At what share of Ge replaced by C does the volume per atom of Si4Ge (Cm) reach 17.68 Å³, within 0.30 Å³? We answer this with SevenNet-l3i5 calculations in SevenNet. The settings open to us are limited to 0, 25, 50, 75 and 100 %.

The run at 0 % comes out at 21.04 Å³.
Starting from an extreme setting gave a value above the target. That leaves only the settings on one side, and 50 % comes next, at 18.51 Å³.
Linearly, the target should lie near 66 %. The closest setting available is 75 %, and it gives 17.13 Å³.
Neither 50 % nor 75 % gets within the tolerance of the target, although 17.68 Å³ lies between their results and the two settings are neighbours. The nearer is 75 %, giving 17.13 Å³. Interpolating linearly gives about 65 %.